# Finding the biaxial strain in the (0001) plane that gives In4Sb3P (P3m1) a set volume per atom

We calculate the volume per atom of In4Sb3P (P3m1) with PBEsol in VASP at several values of the biaxial strain in the (0001) plane until it equals 32.630 Å³ within 0.070 Å³. The search is restricted to the settings -1.6, -0.8, 0, +0.8 and +1.6 %.

At -1.6 %: 31.488 Å³. Stretching a crystal usually gives it more volume. With the value too low, the search moves to -0.8 %, which gives 31.854 Å³. A linear estimate puts the target at about +0.90 %, so +0.8 % is next and gives 32.595 Å³. The target of 32.630 Å³ is met within the tolerance, and the search stops here.